A target minimum direct gap among crystals of space group Pm

Here we search 9 crystals of space group Pm for one whose minimum direct gap comes to 1.9 eV within 0.1 eV. Calculations with r2SCAN in GPAW 26.7.0 are run for one candidate at a time. The structures themselves come from an earlier relaxation with PBEsol, not from the method used for the properties.

For each candidate we already know the mean atomic mass, as the following table shows.

| candidate | mean atomic mass (u) |
|---|---|
| GaIn2BN4 | 46 |
| AlGa5P6 | 47 |
| Cd2Hg2Te3S | 130 |
| RbNaH2O2 | 24 |
| AlGa3SbAs2P | 67 |
| CsRbGe2Br6 | 84 |
| GeSnS2 | 64 |
| Al5GaN6 | 24 |
| Al2GaInS6 | 43 |

Earlier results for crystals of space group Pm show that those with a higher mean atomic mass mostly have a smaller minimum direct gap. We used this to guide our choice of candidates. We start with GaIn2BN4. Its minimum direct gap is 1.1 eV. That is too low. The next candidate should have a lower mean atomic mass, so we choose RbNaH2O2, with 24 u, and obtain 3.2 eV. From a linear estimate based on the last two results, a mean atomic mass of about 38 u should reach the target. The best match left is Al2GaInS6, at 43 u, which gives 1.9 eV. With this result the crystal meets the requirement, and the search stops.